# Finding the strain along [110] under uniaxial stress that gives CuPt7 (Fm-3m) a chosen uniaxial stress

At which strain along [110] under uniaxial stress does CuPt7 (Fm-3m) reach a uniaxial stress of -0.9 GPa, within 0.2 GPa? We answer this with PET-OMAD-S calculations in UPET. Any run has to use one of -1, -0.5, +0.5 and +1 %.

We start at +0.5 % and obtain 0.9 GPa. Next comes -0.5 %, chosen because more stretching needs more tensile stress and the value so far is too high. This run gives -1.0 GPa.

That is close enough to the target of -0.9 GPa, and the search stops here. Between the runs, an interpolation puts exactly -0.9 GPa at about -0.447 %.